We search 14 crystals that contain antimony for a density of 6.456 g/cm³, with a tolerance of 0.100 g/cm³. Candidates are calculated one by one using PBE+D4 in CP2K. Below, the candidates are listed with their known mean atomic mass.

```
candidate      structure  mean atomic mass (u)
AgSb2             P2_1/c                117.13
B2SbAs               R3m                 54.58
Al2In2BiSbAs2       Pmm2                 95.52
InAlSb2            I-42d                 96.33
Al2InSb2As          P3m1                 81.20
KNa2SbS4           I-42m                 41.88
GaIn4Sb5            Imm2                113.78
Cs3Sb2Cl9          P-3m1                 68.66
Al3GaSb4           P-43m                 79.71
Al2GaIn2Sb5           Cm                 96.21
Al2SbP             P-4m2                 51.67
Al2SbP            Pmn2_1                 51.67
SrCaSbI           P4/mmm                 94.09
BiSbO4            P2_1/c                 65.79
```

The search is guided by earlier results for crystals that contain antimony: where the mean atomic mass is higher, the density is mostly higher too. We start with AgSb2 and obtain a density of 6.608 g/cm³. The result exceeds the target. We pick a crystal with a lower mean atomic mass, InAlSb2 at 96.33 u, and obtain 4.997 g/cm³. The last two results, joined by a straight line, point to a mean atomic mass near 115.17 u. Running GaIn4Sb5, whose mean atomic mass of 113.78 u is the nearest among those left, gives 5.569 g/cm³. This search ends after three runs with no match for the target of 6.456 g/cm³. By the search rule, the mean atomic mass of the wanted crystal should lie between 113.78 u and 117.13 u. No candidate left on the list has a mean atomic mass there. The best result so far was that of AgSb2, at 6.608 g/cm³.